The aim is to locate the share of As replaced by P for which the Young's modulus of GaAlAs2 (P-4m2) comes to 95 GPa within 1 GPa, using GFN1-xTB in tblite. Only 0, 25, 50, 75 and 100 % are available as settings for the runs.

A first calculation at 0 % comes out at 75 GPa. The first run used the setting at the very end of the range, and its result was too low, so the search continued with the settings on the only side left, beginning with 25 %. It gave 81 GPa. Drawing a straight line through the two most recent points puts the target near 83 %, so the next run is at 75 %, the closest setting available, and it yields 88 GPa. The direction was right, but the step was too small. Going further, to 100 %, yields 95 GPa. The result is within the tolerance, which ends the search after four runs.